**Searching crystals that contain gallium for a wanted formation energy**

We're looking through 11 crystals that contain gallium for a formation energy of -0.6493 eV/atom, with a tolerance of 0.0200 eV/atom. The formation energy of each candidate is calculated with PET-OMAD-S in UPET as we go. For every candidate, we already know the mean atomic mass, listed here:

```
candidate            mean atomic mass (u)
GaIn7As8 (Pmm2)                     92.05
Ga5In2As7 (R3m)                     78.76
Ga3Pt (Pm-3n)                      101.06
Ga2CdTe4 (I-4)                     108.89
Al5GaIn6As2P10 (P1)                 56.38
AlGa3Sb3P (Cm)                      79.05
Ca2GaSb (Amm2)                      67.91
GaAuBrN (R3m)                       90.15
YAl2Ga3N6 (Cm)                      36.34
AlGa3InN5 (P1)                      42.10
Ga4In3Sb4As3 (R3m)                  95.37
```

So for crystals that contain gallium, earlier results say the mean atomic mass and the formation energy mostly rise together. A higher mean atomic mass tends to mean a higher formation energy, and we pick on that basis. First up is Ga3Pt, at -0.3377 eV/atom. The result exceeds the target, and the search turns to a lower mean atomic mass. The choice is Ga5In2As7, at 78.76 u, which yields -0.2571 eV/atom. That didn't go as expected. With Ga5In2As7 we landed further from the target, so clearly the mean atomic mass isn't all that matters. Since the value is above the target, a crystal with a lower mean atomic mass is chosen next. This is AlGa3InN5 (42.10 u), which gives -0.6396 eV/atom. That matches -0.6493 eV/atom, so the search ends here after three runs.